# Selection of films with (0001) faces by ionisation energy

Among 9 films with (0001) faces, one is sought whose ionisation energy equals 6.50 eV to within 0.05 eV. Candidates are calculated in turn with HSE06@PBE, using GPAW. These calculations start from structures that had been relaxed with LDA. Earlier calculations provide the band gap for every candidate. These values are given in the following table.

```
candidate         crystal structure                     film  band gap (eV)
GaInO3(0001)                    R-3                    4.7 Å          2.984
Si15P2N18(0001)                   –    7 Å, P at the surface          2.781
LiNbO3(0001)                      –   9 Å, Li at the surface          5.988
Si3N4(0001)                  P6_3/m                    4.3 Å          2.667
SiSn(0001)                     R-3m         13.7 Å, H-capped          1.191
MgSnO3(0001)                    R-3                   18.6 Å          4.740
Ge3N4(0001)                  P6_3/m                    7.7 Å          2.028
LiNb2HO6(0001)                    –    9 Å, H at the surface          5.276
MgCd2Sn3O9(0001)                  –  15 Å, Mg at the surface          3.300
```

The choice follows a trend seen in earlier results for films with (0001) faces, in which a larger band gap mostly goes with a higher ionisation energy. For LiNbO3(0001), the first candidate, the calculation yields 7.86 eV. Since the value is too high, MgSnO3(0001) is calculated next, its band gap (4.740 eV) being smaller. The result is 7.28 eV. A straight line through the last two results places the target at a band gap of about 3.062 eV. Of the remaining candidates, GaInO3(0001) comes nearest (2.984 eV), and it gives 6.51 eV. Since this result is within the tolerance, the crystal in question is the one looked for.